We search for the biaxial strain in the (001) plane that brings the in-plane stress of LuScSi2O7 (C2) to 6.55 GPa within 0.70 GPa, using PBEsol in VASP. Runs are available at -3, -1.5, +1.5 and +3 % and at no other setting.

At +1.5 %, the first calculation yields 3.38 GPa.

The value so far is too low. Since more stretching needs more tensile stress, the search moves to +3 %, which gives 6.52 GPa.

With this the search reaches 6.55 GPa within the tolerance and stops.